The task is to find, among 13 crystals of space group C2 that contain oxygen, a crystal whose band gap is 3.89 eV to within 0.07 eV. Candidates are computed one by one with PBE in Quantum ESPRESSO 7.5. The crystal structures had been relaxed beforehand with a different method, PBEsol.

We already have the mean atomic mass for all candidates. These values are listed here.

<table>
<tr><th>candidate</th><th>mean atomic mass (u)</th></tr>
<tr><td>MgZn3Si4O12</td><td>26.2</td></tr>
<tr><td>ScAlSi2O7</td><td>21.8</td></tr>
<tr><td>YScSi2O7</td><td>27.5</td></tr>
<tr><td>LaYTaNbO8</td><td>52.5</td></tr>
<tr><td>Mg3ZnSi4O12</td><td>22.1</td></tr>
<tr><td>LaYNb2O8</td><td>45.1</td></tr>
<tr><td>ScGaSi2O7</td><td>25.7</td></tr>
<tr><td>Ca2SiGeSn2O10</td><td>36.1</td></tr>
<tr><td>ScInSi2O7</td><td>29.8</td></tr>
<tr><td>YHf2InO7</td><td>61.2</td></tr>
<tr><td>ZrHfTi2O8</td><td>41.1</td></tr>
<tr><td>SiGeO4</td><td>27.5</td></tr>
<tr><td>Zr2HfO6</td><td>50.8</td></tr>
</table>

We choose with a rule drawn from earlier results for crystals of space group C2 that contain oxygen: a higher mean atomic mass mostly means a smaller band gap.

For the first candidate, ScInSi2O7, the calculation gives 3.73 eV. Too low. The next candidate, MgZn3Si4O12, has a lower mean atomic mass (26.2 u) and gives 3.88 eV. This is the crystal we were looking for, and the search ends here.